A search by substitution energy among point defects in crystals that contain germanium

Question: which of 15 point defects in crystals that contain germanium has a substitution energy of 0.581 eV, within 0.070 eV? The substitution energy is calculated with r2SCAN in the unnamed code, one candidate at a time. Each candidate has a known change in volume per atom from earlier work. The values are these:

\begin{tabular}{lrrr}
\hline
candidate & crystal structure & defect & change in volume (\%) \\
\hline
MgZnSiGeO6 & R3 & Ga-doped, cell of 40 atoms & 1.844 \\
Ge7Sn & Amm2 & Al-doped, cell of 32 atoms & -1.343 \\
Ge3Sn & Fmm2 & As-doped, cell of 32 atoms & -0.783 \\
FeGe & P2\_13 & Ga-doped, cell of 32 atoms & 0.290 \\
Ta2NbGe6 & C222 & Ti-doped, cell of 36 atoms & -0.172 \\
Sc4Ge3 & I-43d & Si-doped, cell of 28 atoms & -0.188 \\
Si7Ge & R3 & In-doped, cell of 32 atoms & 1.082 \\
MnGaGe & P4/nmm & As-doped, cell of 24 atoms & 0.045 \\
BaPdSiGe2 & I4mm & Sn-doped, cell of 25 atoms & 1.663 \\
TiVSiGe & Pmm2 & Ta-doped, cell of 32 atoms & 0.505 \\
Si3Ge2SnC2 & P3m1 & B-doped, cell of 32 atoms & 0.298 \\
SiGe & P-6m2 & Sb-doped, +0.8\% biaxial strain in the (0001) plane, cell of 36 atoms & 0.621 \\
Si2GeSnC2 & P3m1 & Al-doped, cell of 36 atoms & -0.095 \\
ZnGeAs2 & I-42d & Nb-doped, cell of 40 atoms & 0.740 \\
Si2GeC & P3m1 & N-doped, cell of 36 atoms & 0.373 \\
\hline
\end{tabular}

Earlier results for point defects in crystals that contain germanium show a trend. Those with a larger change in volume per atom mostly have a higher substitution energy. This guides the choice. For Sb-doped SiGe, the first candidate, the calculation gives 1.014 eV. Since the result is too high, the next candidate has a smaller change in volume per atom. This is N-doped Si2GeC, with 0.373 %. Its result: 0.198 eV. A straight line through the last two results puts the target at a change in volume per atom of about 0.489 %. Of the candidates left, Ta-doped TiVSiGe comes nearest, at 0.505 %. It gives 0.611 eV. The result is within the tolerance. The search ends with this crystal.